This report follows a search among 11 crystals of space group P3m1 that contain phosphorus. The target is a minimum direct gap of 0.79 eV within 0.05 eV, and we calculate each candidate with PBEsol in GPAW 26.7.0. The crystal structures come from an earlier relaxation with PBE.

The table below lists the mean atomic mass of each candidate, which is already known.

| candidate | mean atomic mass (u) |
|---|---|
| GaAlP2 | 40 |
| B2SbP | 44 |
| Ga3AsP2 | 58 |
| Al3As2P | 44 |
| B2PN | 17 |
| Ga2AsP | 61 |
| Al2GaP3 | 36 |
| AlBPN | 21 |
| Al2InP3 | 44 |
| AlGaInP3 | 51 |
| AlGa3As2P2 | 56 |

For crystals of space group P3m1 that contain phosphorus, earlier results show that the minimum direct gap mostly falls as the mean atomic mass rises, with a higher mean atomic mass giving a smaller minimum direct gap. This steers the search. For B2SbP, the first candidate, we get 1.08 eV. The result is too high, so we move to a crystal with a higher mean atomic mass: AlGaInP3, with 51 u. It gives 0.97 eV. The last value lies above the target, so the next candidate needs a higher mean atomic mass. We choose AlGa3As2P2 (56 u), which gives 0.76 eV. This crystal meets the criterion, and the search closes.